## Tuning the lattice parameter c of AlGa2P3 (I-4m2) by pressure

We look for the pressure that brings the lattice parameter c of AlGa2P3 (I-4m2) to 16.41 Å, to within 0.03 Å, calculating with PBE in VASP. Only the settings 0, 2, 4 and 8 GPa were available for the calculations.

Our first run is at 0 GPa, and it comes out at 16.50 Å. The value so far is too high. Since pressure usually shortens the lattice parameters, the next setting should lie on the side that corrects this, so we try 2 GPa, which gives 16.36 Å. The search ends without a match. The target of 16.41 Å falls between the results for the neighbouring settings 0 GPa and 2 GPa, but both miss it by more than the tolerance. Of the two, 2 GPa comes closest with 16.36 Å, and a straight line between them meets the target at about 1.3 GPa.